We look among 11 crystals of three elements for one whose mean nearest-neighbour distance is 2.29 Å, to within 0.03 Å. Each candidate is calculated separately with PET-MAD-S 1.6+D3(BJ) in UPET 0.3.1. The mean atomic mass is known for all candidates. Here it is:

```
candidate          mean atomic mass (u)
CsAs4F13 (I-4)                    37.75
InAlN2 (Cm)                       42.45
TiSnF8 (Cmmm)                     31.86
Al3Ga2As5 (I-4m2)                 59.50
Hf3SnO8 (Cmmm)                    65.18
WMoSe4 (P-6m2)                    99.28
In2CS (P3m1)                      68.43
WSeS (P6_3mc)                     98.29
Li5NCl2 (R-3m)                    14.95
PtSnS4 (P2/m)                     73.67
In4Se3S (P3m1)                    91.03
```

Earlier results on crystals of three elements link the two properties. Where the mean atomic mass is higher, the mean nearest-neighbour distance is mostly larger as well, and this guides which candidate to try.

1. Starting with InAlN2, we get a mean nearest-neighbour distance of 1.97 Å.
2. Too low, so we go to a higher mean atomic mass: PtSnS4 (73.67 u), which gives 2.43 Å.
3. The last two results, on a straight line, point to a mean atomic mass of about 64.17 u. Hf3SnO8 is closest with 65.18 u and gives 2.07 Å.
4. A straight line through the last two results puts the target at a mean atomic mass of about 70.37 u. Of the candidates left, In2CS comes nearest, at 68.43 u, and gives 2.27 Å.

This is the crystal that was sought, with a value matching 2.29 Å.